Which of 14 crystals that contain boron had a minimum direct gap of 2.3 eV, within 0.2 eV? To find out, we calculated the minimum direct gap of one candidate at a time, using LDA in SIESTA 5.4.2. All structures had been relaxed with rev-vdW-DF2 before we ran the calculations described here. The mean atomic mass of each candidate was known beforehand and is listed below.

```
candidate    structure  mean atomic mass (u)
ScB5N6              Cm                  15.3
AlGaBN3           P3m1                  24.9
AlBN2             Pmma                  16.5
InB7N8            Cmm2                  18.9
BN            P6_3/mmc                  12.4
AlB3AsN3          Imm2                  22.0
BSbN2            P-3m1                  40.1
B6AsN5             R32                  17.5
InB7N8            Amm2                  18.9
BN                 R3m                  12.4
AlB3P2N2          P3m1                  18.7
BN         zinc blende                  12.4
ScB7N8            Cmm2                  14.5
AlB5As6             Pm                  44.2
```

Our choice was guided by earlier results for crystals that contain boron. In those, a higher mean atomic mass had mostly come with a smaller minimum direct gap.

The search started with AlB5As6. The calculation gave 0.7 eV. We were below the target. Following the rule of thumb, we tried BSbN2, whose mean atomic mass of 40.1 u is lower. The result was 2.2 eV. The value lay within the tolerance, so this crystal was the one, and the search was complete after two runs.